## Searching crystals with the antifluorite structure for a wanted minimum optical phonon frequency

We search 10 crystals with the antifluorite structure for a minimum optical phonon frequency of 276.54 cm⁻¹, allowing 8.00 cm⁻¹ either way. One candidate at a time, the minimum optical phonon frequency is calculated with r2SCAN in the unnamed plane-wave code.

From earlier calculations, we already know the volume per atom of each candidate. The table below lists these values.

```
candidate,volume per atom (Å³)
Al2Co,14.7
Li2Te,23.0
Be2Si,12.3
Li2Se,17.9
In2Rh,21.0
Pt2Si,15.4
Cd2Si,22.1
Ga2Pt,17.4
Al2Au,18.1
Li2S,15.4
```

Earlier results for crystals with the antifluorite structure show that those with a larger volume per atom mostly have a lower minimum optical phonon frequency. We use this to guide the choice among the candidates.

1. The first candidate is In2Rh, and its minimum optical phonon frequency comes out at 142.35 cm⁻¹.
2. The value lies below the target, so we turn to Pt2Si, whose volume per atom of 15.4 Å³ is smaller. It comes out at 161.83 cm⁻¹.
3. We are too low, which points to a crystal with a smaller volume per atom. With 12.3 Å³, Be2Si fits, and it gives 370.40 cm⁻¹.
4. Joining the last two results with a straight line points to a volume per atom of about 13.7 Å³. Among the remaining crystals, Al2Co is closest with 14.7 Å³. It yields 278.72 cm⁻¹.

So this crystal is the one we were searching for, and we can stop here.